**Candidates with a given mean nearest-neighbour distance from crystals that contain aluminium**

This section looks for a crystal among 11 crystals that contain aluminium whose mean nearest-neighbour distance is 2.674 Å, within 0.030 Å. Candidates are calculated one after another with PET-OMAD-S in UPET.

Below, each candidate is shown with its mean atomic mass, which is available in advance.

| candidate | structure | mean atomic mass (u) |
|---|---|---|
| Zr4AlN3 | P6_3/mmc | 54.2 |
| Al2CdSe4 | I-4 | 68.9 |
| Sc4AlN5 | I4/mmm | 27.7 |
| Al2Ga5In3Sb10 | Pm | 98.2 |
| BaZrAl2O6 | P4/mmm | 37.9 |
| Al2Ga2In4Sb3As5 | Pm | 87.0 |
| AlGa2In2Sb5 | R3m | 100.5 |
| SrZrAl2O6 | R32 | 32.9 |
| Al4AsN3 | Pm-3m | 28.1 |
| Al2Ga3InP6 | Cm | 47.0 |
| AlIn3Sb2PN | Pmm2 | 82.5 |

The choice of candidates follows a pattern seen in earlier results for crystals that contain aluminium: a higher mean atomic mass mostly comes with a larger mean nearest-neighbour distance.

First in line is BaZrAl2O6, with a mean nearest-neighbour distance of 1.997 Å.

Since the value is below the target, a candidate with a higher mean atomic mass is chosen: AlGa2In2Sb5, at 100.5 u. Its result is 2.686 Å.

This crystal is the one that was looked for, found after two runs.